Setting the in-plane stress of CsCl (CsCl type) through adjustment of the biaxial strain in the (111) plane

The aim is to find the biaxial strain in the (111) plane at which the in-plane stress of CsCl (CsCl type) reaches 0.50 GPa, to within 0.05 GPa. This is answered with PBEsol calculations in VASP. Only the settings -1.5, -0.75, +0.75 and +1.5 % are available for these runs.

A first calculation at -0.75 % returns -0.26 GPa. The value so far is too low. Since more stretching needs more tensile stress, the next setting lies on the side this indicates, and +1.5 % gives 0.47 GPa. That lies within tolerance of the target of 0.50 GPa, and the search stops after two runs.